**Identification of a crystal with a prescribed band gap among crystals of four elements**

Among 10 crystals of four elements, the one with a band gap of 2.23 eV, within 0.10 eV, is sought. The band gap is calculated for one candidate at a time with RPBE in GPAW. The crystal structures were relaxed beforehand with PBEsol. For all candidates, the mean atomic mass is available beforehand. The values are listed below.

| candidate | mean atomic mass (u) |
|---|---|
| YNbSi2O8 (I-4m2) | 30.5 |
| TlFeNiS2 (I-4m2) | 76.6 |
| Zr4Al2SbP (Pm) | 71.4 |
| HfRuPb2O6 (I4/m) | 79.0 |
| ZrHfPb2O6 (Fm-3m) | 78.0 |
| LuNbSi2O8 (I-4m2) | 37.7 |
| ZrTiPb2O6 (Amm2) | 64.9 |
| Ba2TiSnSe6 (P4/mmm) | 91.5 |
| CaAgPO4 (Cmcm) | 34.7 |
| Mn3In2Ru3C2 (P-4m2) | 72.2 |

For crystals of four elements, a higher mean atomic mass has been found in earlier results to go mostly with a smaller band gap, and the selection was guided accordingly. For Ba2TiSnSe6, the first candidate, the band gap is calculated to be 0.00 eV. With the result below the target, Zr4Al2SbP is selected next for its lower mean atomic mass of 71.4 u. This yields 0.00 eV. A crystal with a lower mean atomic mass is required because the result lies below the target. CaAgPO4, with a mean atomic mass of 34.7 u, is calculated next and gives 2.17 eV. As this value lies within the tolerance of the target, the search among the crystals was concluded with this candidate.